I search 11 crystals that contain vanadium for a formation energy of -2.8210 eV/atom ± 0.1000 eV/atom, calculating one candidate after another with HSE06 in the unnamed code.

The table below lists the mean nearest-neighbour distance of every candidate, taken from earlier calculations.

| candidate | structure | mean nearest-neighbour distance (Å) |
|---|---|---|
| VRuGe | P-6m2 | 2.5176 |
| VGa | Cmcm | 2.5365 |
| V3Ni2 | I4/mmm | 2.4914 |
| ZrVO4 | Pc | 1.8852 |
| TiVO4 | Pnc2 | 1.8682 |
| V3WSi2 | Fmm2 | 2.4669 |
| NbVMo2 | F-43m | 2.7070 |
| VMo3 | Fm-3m | 2.6768 |
| Ta3VO10 | P1 | 1.8297 |
| Nb3V3CoRh | R3 | 2.4846 |
| LuScV2O8 | I-4m2 | 1.7779 |

Earlier results for crystals that contain vanadium show that those with a larger mean nearest-neighbour distance mostly have a higher formation energy. I use this to guide the choice.

I start with V3Ni2, which gives -0.1068 eV/atom. Above the target, so the next candidate should have a smaller mean nearest-neighbour distance. LuScV2O8, at 1.7779 Å, gives -3.0572 eV/atom. Drawing a straight line through the last two points, I expect the target at a mean nearest-neighbour distance of roughly 1.8350 Å. I pick Ta3VO10 (1.8297 Å) and get -2.7412 eV/atom. This is the crystal I was looking for, so the search ends here.